The task is to find the biaxial strain in the (0001) plane at which MgZnO2 (R3m) has a volume per atom of 12.49 Å³. A deviation of 0.02 Å³ is allowed. Each run is a calculation with PET-OMat-S+D3(BJ), done in UPET. Only the following settings can be computed: 0, +1, +2 and +3 %.

We start at 0 %. The result is 12.02 Å³.

The value so far is too low. We know that stretching a crystal usually gives it more volume. So the next setting is +1 %, on the side this points to. It gives 12.16 Å³.

By a linear estimate, the target is reached at about +3.4 %. We take +3 %, the nearest setting. The run gives 12.48 Å³.

This value is close enough to the target of 12.49 Å³. The search stops here.

Here are the runs from this exercise, listed in the order they were made.

```
strain (%)	volume per atom (Å³)
0	12.02
1	12.16
3	12.48
```